We search for the pressure at which the mean nearest-neighbour distance of Ni2Ge (P6_3/mmc) reaches 2.3470 Å within 0.0030 Å, computing each run with PBEsol in Quantum ESPRESSO 7.5. Runs are possible only at 0, 5, 10, 15 and 20 GPa, and the search therefore stays within this set.

At 15 GPa, the first calculation yields 2.3135 Å.

The current value is too low. Since pressure usually brings the atoms closer together, the search moves to 5 GPa, which gives 2.3452 Å.

The value falls within the tolerance. We stop the search.